The goal is to find the share of Sr replaced by Ba at which the lattice parameter b of Sr3CdSiGe4 (Cm) comes to 4.28 Å, give or take 0.01 Å. The tool for this is PET-MAD-S 1.6, run in UPET. Runs were possible at a fixed set of values, namely 0, 33.3, 66.7 and 100 %.

The first run, at 66.7 %, gives 4.32 Å. The value is too high. One run cannot tell us the direction, so we try 33.3 % next. The result is 4.28 Å. This result is close enough to the target of 4.28 Å. The search is over after two runs.